## Finding the share of Si replaced by Ge that gives HfSiS (P4/nmm) a chosen mean nearest-neighbour distance

For HfSiS (P4/nmm), a mean nearest-neighbour distance of 2.5927 Å is targeted, with a tolerance of 0.0020 Å. The share of Si replaced by Ge is varied, and each setting is calculated with LDA in GPAW. Runs could be carried out at 0, 25, 50, 75 and 100 % and at no other setting.

A first calculation is made at 100 %. It yields 2.6066 Å.

The first run was made at an extreme setting. Its result was too high. This left only the settings on one side as candidates. The next choice was 75 %, which gave 2.5915 Å.

The result meets the target of 2.5927 Å within the tolerance. No further run is needed, and the search ends after two runs.